How to set the biaxial strain in its plane so that W2MoS6 (single layer) reaches a chosen minimum direct gap

At what biaxial strain in its plane does W2MoS6 (single layer) reach a minimum direct gap of 1.84 eV, to within 0.01 eV? Calculations with PBE in CP2K 2026.2 can settle this. Only the following settings are available for the runs: -1, -0.5, 0, +0.5 and +1 %.

At 0 % the result is 1.75 eV.

This falls short of the target. To find out which way to move, the next run is at -1 %, and it comes out at 1.88 eV.

Fitting a straight line to the last two runs suggests -0.69 %. The closest setting on offer is -0.5 %, and the result is 1.82 eV.

Between -1 % and -0.5 % the result passes through 1.84 eV, yet both land outside the tolerance. There is no setting in between to try. Of the two, -0.5 % comes closer, giving 1.82 eV. Interpolating linearly, the target would be reached at roughly -0.67 %.